**Finding the biaxial strain in the (001) plane that gives In2BSbAs2 (Imm2) a chosen mean nearest-neighbour distance**

Let's find the biaxial strain in the (001) plane at which the mean nearest-neighbour distance of In2BSbAs2 (Imm2) hits 2.3008 Å, within 0.0008 Å. We use UPET with PET-OMAD-S for each run. The list of possible settings is short: -2.25, -1.5, -0.75 and 0 %. Nothing outside that list can be run.

The first run is at 0 %, and it gives 2.3061 Å. The result is too high. It helps to recall that stretching a crystal usually moves its atoms apart. Following that, we try -0.75 %, which gives 2.3010 Å. This result is close enough to the target of 2.3008 Å, which ends the search.